Search among crystals of space group Imm2 for a specified minimum direct gap

This section describes a search among 12 crystals of space group Imm2 for a minimum direct gap of 1.140 eV (tolerance 0.030 eV). Candidates were calculated sequentially with PBEsol+D3(BJ) in GPAW. The atomic positions and cell parameters used were those obtained from a previous r2SCAN relaxation.

The mean atomic mass of each candidate is already known and is listed below.

```
candidate,mean atomic mass (u)
Al2InAsP2,50.94
MgCd2Te3,105.32
Al2InSbP2,58.75
ZnCd2Te3,112.17
AlIn2P3,58.26
Al2InP2N,40.79
Ga5As4P,67.93
Ga5As3P2,63.53
Ga2InAs2P,72.51
NaNO2,17.25
Cd3Te2Se,111.90
Al2SeS2,39.41
```

The choice of the next candidate draws on earlier results for crystals of space group Imm2, in which a higher mean atomic mass was mostly accompanied by a smaller minimum direct gap. Starting with NaNO2, the calculated minimum direct gap is 2.546 eV. Since the result is too high, a candidate with a higher mean atomic mass was selected, namely Ga2InAs2P (72.51 u), which gives 0.454 eV. The last two results, connected by a straight line, point to a mean atomic mass of around 54.39 u. Of those remaining, Al2InAsP2 lies nearest at 50.94 u and yields 1.149 eV. This is the crystal sought, identified after three runs.